We look for the strain along [0001] under uniaxial stress that brings the band gap of Ga2InN3 (R3) to 1.90 eV, within 0.01 eV, calculating each setting with mBJ in VASP. These calculations start from structures that had already been relaxed with r2SCAN. The settings available for the runs are -0.8, 0, +0.8 and +1.6 %, and no others.

The search opens with a run at 0 %, which gives 1.96 eV.

Since the value is too high and one run cannot tell the direction, we also run at +0.8 %. The result is 1.91 eV.

This is within the tolerance, so the search ends here.